**Matching a prescribed formation energy within a set of crystals of space group Cmmm**

Using VASP 6.6.1 with PBEsol, formation energy is calculated candidate by candidate to find which of 12 crystals of space group Cmmm reaches −2.062 eV/atom within 0.080 eV/atom.

Known values of mean atomic mass for all candidates are given in the following table.

\begin{tabular}{lr}
\hline
candidate & mean atomic mass (u) \\
\hline
AgAu3 & 174.69 \\
TaAlCo & 88.95 \\
VCo3Si8 & 37.70 \\
Fe4WTeO12 & 40.38 \\
HfSiGe2O8 & 39.99 \\
Zr2InCuAu & 111.56 \\
CuSbF4 & 43.55 \\
HfTiNbN3 & 60.21 \\
Ag3Au & 130.15 \\
Co3Cu & 60.09 \\
ZrGe2O & 63.12 \\
YSc7N8 & 32.23 \\
\hline
\end{tabular}

Guided by earlier results for crystals of space group Cmmm, in which a higher mean atomic mass mostly accompanies a higher formation energy, the search picks candidates accordingly.

We begin with AgAu3, obtaining −0.038 eV/atom.

A lower mean atomic mass is needed, and ZrGe2O (63.12 u) is calculated next, returning −0.869 eV/atom.

Since the value is too high, YSc7N8 is tried next, having a lower mean atomic mass of 32.23 u. It yields −2.039 eV/atom.

Since this agrees with the target of −2.062 eV/atom, the search ends with this crystal.